At what share of N replaced by C does YIn3N4 (Pm-3m) have a distance to the site's neighbours of 2.4137 Å, within 0.0020 Å? MACE-MPA-0 runs in MACE 0.3.16 are used to find out. At 0, 6.25, 12.5 and 25 % a run is possible, and at no other setting.

A first calculation at 12.5 % returns 2.3883 Å. Below target. A second run at 0 % is needed to see the direction, and it gives 2.3839 Å. The last step went the wrong way. Next comes 25 %, on the other side. It gives 2.4146 Å. That is within the tolerance of the target, so the search ends.